Calculations with r2SCANh in VASP are made for one candidate after another, to find which of 14 crystals that contain antimony has a band gap of 1.907 eV within 0.050 eV. The structures used were those relaxed previously with r2SCAN, a separate method.

The mean atomic mass is already known for each candidate and is listed below.

| candidate | structure | mean atomic mass (u) |
|---|---|---|
| In3Sb2As | I-4m2 | 110.48 |
| LiMgSb | P6_3mc | 51.00 |
| Ga3SbAs2 | Imm2 | 80.13 |
| Al2In3Sb3As2 | R3m | 91.35 |
| AlGa4InSb6 | P3m1 | 95.94 |
| LiBeSb | P6_3mc | 45.90 |
| Al2SbAs | R3m | 62.66 |
| LuNiSb | half-Heusler | 118.47 |
| LiZnSb | P6_3mc | 64.69 |
| Ga2CuSbS2 | I-4m2 | 64.81 |
| AlGaIn2Sb4 | R3m | 101.67 |
| ScNiSb | half-Heusler | 75.14 |
| In2SbP | P-4m2 | 95.59 |
| B2SbAs | R3m | 54.58 |

Previous calculations on crystals that contain antimony show a tendency for the band gap to be smaller when the mean atomic mass is higher, and this informs the selection.

1. Starting with Ga2CuSbS2, the result is 0.273 eV.
2. This is too low, so a crystal with a lower mean atomic mass is taken next: LiMgSb, whose mean atomic mass is 51.00 u. It gives 1.913 eV.

This crystal is the one sought, and the search ends here.